**Which strain along [11-20] under uniaxial stress gives the wanted transverse strain for Ga4In2SbAs5 (P3m1)**

The transverse strain of Ga4In2SbAs5 (P3m1) should come to −0.531 %, within 0.050 %. The question is which strain along [11-20] under uniaxial stress achieves this. Runs with PBEsol in GPAW 26.7.0 are used to find out. The search is limited to -2, -1, +1 and +2 %. Runs cannot be made at any other setting.

A first calculation at −2 % gives 0.522 %. The value so far is too high. It is known that a crystal that is stretched in one direction usually shrinks across it. The next setting is therefore +1 %. It gives −0.254 %. The last two runs suggest, on a straight line, a setting of about +2.1 %. The nearest available one is +2 %. At +2 %, the value is −0.512 %. This lies within the tolerance. The search took three runs.